Shear modulus across crystals that contain oxygen: finding a match to the target

Among 14 crystals that contain oxygen, I looked for one with a shear modulus of 107.2 GPa (within 3.0 GPa), calculating the candidates one after another with SevenNet-0 in SevenNet.

The table below lists the volume per atom for each candidate, taken from earlier calculations.

| candidate | structure | volume per atom (Å³) |
|---|---|---|
| ScAlIn2O6 | P-6m2 | 12.283 |
| SrCa5GeSnO2 | Amm2 | 22.886 |
| SiSbAsO7 | P6_3 | 14.424 |
| Bi4IBr3O4 | Pm | 24.052 |
| Zr2Hf2SiGe3O16 | P-4m2 | 11.822 |
| SnSiO4 | Pmmm | 10.357 |
| K2TaNbO6 | P4/mmm | 13.227 |
| ScZn2Al3O8 | R-3m | 10.339 |
| Y2TaAs3O | Immm | 21.691 |
| ScFeO3 | R-3 | 11.276 |
| NaBiO2 | R-3m | 15.575 |
| La2ScFeO6 | P-6m2 | 14.969 |
| Ca3Cu2HgO6 | P2/m | 13.096 |
| Mg4SiGeO8 | P3m1 | 11.085 |

In earlier results for crystals that contain oxygen, those with a larger volume per atom have mostly had a lower shear modulus, and this guides the choice here.

For the first candidate, Zr2Hf2SiGe3O16, the calculated shear modulus is 81.6 GPa. The value falls short, so the next choice is SnSiO4, whose volume per atom of 10.357 Å³ is smaller. Its result is 108.5 GPa. SnSiO4 meets the target with 108.5 GPa, after two runs.